Pressure needed for a target density of states near the Fermi level of Ca2FeMoBi4 (P-4m2)

This search varies the pressure for Ca2FeMoBi4 (P-4m2). The target density of states near the Fermi level is 0.699 states/eV per atom, within 0.005 states/eV per atom. Each run is a calculation with PBEsol in SIESTA. The structures used here come from a relaxation with PBE. That step came first. Only the settings 0, 1.5, 3, 4.5 and 6 GPa can be computed.

First run at 3 GPa. Result: 0.671 states/eV per atom. Too low. With one run, the way to go is unclear. The second run, at 0 GPa, gives 0.733 states/eV per atom. Drawing a straight line through the last two results points to about 1.6 GPa. The next run is at 1.5 GPa, the nearest possible. It gives 0.697 states/eV per atom. This matches 0.699 states/eV per atom within the tolerance. The search stops after three runs.